### Which of the films that contain fluorine has the wanted ionisation energy

Our goal is an ionisation energy of 4.478 eV, within 0.200 eV, among 15 films that contain fluorine. We run PBEsol in GPAW on one candidate at a time. We start from the band gap of each candidate, which earlier calculations provide. The table shows the values.

| candidate | crystal structure | film | band gap (eV) |
|---|---|---|---|
| NaF(001) | rock salt | 13.9 Å | 5.8 |
| BaCa2F6(10-10) | P-3m1 | 7.0 Å | 5.9 |
| GaF3(10-10) | R-3c | 5.7 Å | 3.7 |
| NaZnF3(001) | Pnma | 5.4 Å | 3.9 |
| AgHF2(11-20) | R-3m | 9.3 Å | 1.7 |
| SrClF(11-20) | P6_3/mmc | 8.2 Å | 5.3 |
| Ca2BrF3(010) | – | 7 Å, Br at the surface | 5.2 |
| Cs2HF(11-20) | R-3m | 4.3 Å | 2.5 |
| CsRbSnF6(11-20) | P3m1 | 12.4 Å | 5.1 |
| Na2HF(110) | P4/mmm | 7.0 Å | 3.8 |
| LuF3(10-10) | P-3m1 | 10.1 Å | 6.3 |
| CaF2(001) | Pnma | 3.5 Å | 7.5 |
| SrCa2F6(100) | I4/mmm | 3.9 Å | 6.0 |
| CaCdF4(11-20) | R-3m | 5.7 Å | 3.8 |
| Cd3Br4F2(100) | I4/mmm | 11.9 Å | 1.8 |

We can use a trend from earlier results here. For films that contain fluorine, those with a larger band gap mostly also have a higher ionisation energy.

We start with NaF(001), which gives 6.820 eV. We are above the target. The next crystal, Na2HF(110), has a smaller band gap (3.8 eV) and gives 4.455 eV. This is the crystal we were looking for, so the search stops here.